### Screening of crystals that contain zinc for a chosen formation energy

Here the question is which of 13 crystals that contain zinc reaches a formation energy of -1.756 eV/atom within 0.090 eV/atom, answered by calculating one candidate at a time with PBE in VASP 6.6.1.

Listed below is the mean nearest-neighbour distance for each candidate, as known from earlier calculations.

```json
[
  {"candidate": "Zr3HfNb2Zn6", "structure": "Cmm2", "mean nearest-neighbour distance (Å)": 2.78},
  {"candidate": "ZnCd5S6", "structure": "Cm", "mean nearest-neighbour distance (Å)": 2.48},
  {"candidate": "MgZnSn2O6", "structure": "Pmc2_1", "mean nearest-neighbour distance (Å)": 2.05},
  {"candidate": "Sr2ZnReO6", "structure": "Fm-3m", "mean nearest-neighbour distance (Å)": 2.13},
  {"candidate": "MgZn", "structure": "R-3m", "mean nearest-neighbour distance (Å)": 2.89},
  {"candidate": "Zn2Cd2HgSe3S2", "structure": "Cm", "mean nearest-neighbour distance (Å)": 2.50},
  {"candidate": "Ti2ZnCuO6", "structure": "R3", "mean nearest-neighbour distance (Å)": 1.91},
  {"candidate": "ZnRePb2O6", "structure": "Fm-3m", "mean nearest-neighbour distance (Å)": 2.13},
  {"candidate": "MgZn3TeS3", "structure": "Amm2", "mean nearest-neighbour distance (Å)": 2.41},
  {"candidate": "Zr4ZnAlC2", "structure": "P-6m2", "mean nearest-neighbour distance (Å)": 2.48},
  {"candidate": "ZnSiSbP", "structure": "Pmm2", "mean nearest-neighbour distance (Å)": 2.42},
  {"candidate": "LaZn", "structure": "CsCl type", "mean nearest-neighbour distance (Å)": 3.26},
  {"candidate": "SrZnH4", "structure": "P4/mmm", "mean nearest-neighbour distance (Å)": 2.18}
]
```

The choice of candidates was guided by earlier results for crystals that contain zinc, in which those with a larger mean nearest-neighbour distance mostly show a higher formation energy.

First in line is ZnRePb2O6, yielding -1.294 eV/atom.

As the value is above the target, Ti2ZnCuO6 is chosen next for its smaller mean nearest-neighbour distance of 1.91 Å, and it gives -2.153 eV/atom.

A straight line through the last two results puts the target at a mean nearest-neighbour distance of about 2.01 Å. Of the remaining candidates, MgZnSn2O6 comes nearest (2.05 Å) and gives -1.754 eV/atom.

Because this result lies within the tolerance, this crystal is the one sought, identified after three runs.